We determine, with optB88-vdW calculations in CP2K, the biaxial strain in the (0001) plane that brings the mean nearest-neighbour distance of ZrHf2TiSe8 (P-3m1) to 2.651 Å within 0.002 Å. Calculations are available only at -2.4, -1.2, 0, +1.2 and +2.4 %.

The search begins at 0 %, with a result of 2.669 Å.

Given that stretching a crystal usually moves its atoms apart and that the present value is too high, the next run uses -2.4 %. Its result is 2.650 Å. The result lies within the tolerance, so the search stops here.